### The volume per atom of AlGaO3 (Cm) as a function of biaxial strain in the (001) plane, and where it hits the target

The aim is to find the biaxial strain in the (001) plane at which AlGaO3 (Cm) has a volume per atom of 10.065 Å³, to within 0.020 Å³. The runs use PET-MAD-S 1.6 in UPET. Only the settings -1.6, -0.8, 0, +0.8 and +1.6 % are available, so the search is limited to these values.

First setting: +1.6 %. Result: 10.179 Å³.

So far the result is too high. We know that stretching a crystal usually gives it more volume, so the next run uses +0.8 %. It gives 10.059 Å³.

That result is close enough to the target of 10.065 Å³, and we stop after two runs.